## Si (diamond): choosing the share of Si replaced by Ge to reach a target density

For Si (diamond), we search for the share of Si replaced by Ge that brings the density to 2.6 g/cm³ within 0.1 g/cm³. Each run is a PET-OMat-S calculation in UPET 0.3.1. Only the settings 0, 12.5, 62.5, 87.5 and 100 % can be computed, and the search is restricted to these values.

The first run, at 87.5 %, gives 4.8 g/cm³. The result lies above the target, but a single run says nothing about the direction. A second run at 62.5 % gives 4.1 g/cm³. A linear estimate from the last two runs puts the target near 9 %. We run at 12.5 %, the closest setting available, and get 2.7 g/cm³. With this result inside the tolerance, the search is complete. It took three runs in total.